### Finding the strain along [100] under uniaxial stress at which SiGe7 (P-4m2) reaches a given mean nearest-neighbour distance

Using Tersoff in LAMMPS, we search for the strain along [100] under uniaxial stress at which the mean nearest-neighbour distance of SiGe7 (P-4m2) lies within 0.0006 Å of 2.4365 Å. In this exercise the calculations can be carried out only at the settings -1, 0, +1 and +2 %, so the answer must be chosen from among these values.

A first calculation at -1 % yields 2.4247 Å.

So far the value is too low. Since stretching a crystal usually moves its atoms apart, the next setting should lie on the side that corrects this, and we therefore try +1 %, which gives 2.4344 Å.

We are closer but not yet there, so we continue in the same direction to +2 %, where we find 2.4363 Å.

That is close enough to 2.4365 Å to meet the tolerance, and the search is therefore finished.

To close the exercise, the table below summarizes each run in the sequence in which it was made.

```
strain (%)  mean nearest-neighbour distance (Å)
-1                                       2.4247
1                                        2.4344
2                                        2.4363
```